A crystal with the chosen effective electron mass among crystals that contain phosphorus

This entry searches 12 crystals that contain phosphorus for one with an effective electron mass of 0.62 mₑ, allowing 0.02 mₑ. I calculate candidates in turn with HSE06, using VASP 6.6.1. For each candidate, the table below lists the band gap from earlier calculations.

| candidate | structure | band gap (eV) |
|---|---|---|
| In4GeP2Te | I-42m | 0.579 |
| Al6SbAs4P | P3m1 | 1.213 |
| Ga2BAs2P | Imm2 | 1.066 |
| Ca2SiSnP4 | I-4 | 2.138 |
| AlInP2 | P3m1 | 2.205 |
| CdSiP2 | I-42d | 2.036 |
| Ba4BiPSe | I4mm | 0.771 |
| Al2Ga2Sb3P | Cmm2 | 0.831 |
| Li3PO4 | I-42m | 7.996 |
| Al4Sb2AsP | Cm | 1.500 |
| Ba2BiPO6 | Fm-3m | 3.910 |
| Na3P | ReO3 type | 0.928 |

For crystals that contain phosphorus, earlier results suggest that a larger band gap mostly goes with a larger effective electron mass, and the choice of candidates follows this. First candidate: Al2Ga2Sb3P, with an effective electron mass of 0.16 mₑ. Too low, so I pick Li3PO4, whose band gap is larger at 7.996 eV. Its result is 0.61 mₑ. That matches the target of 0.62 mₑ, and the search stops after two runs.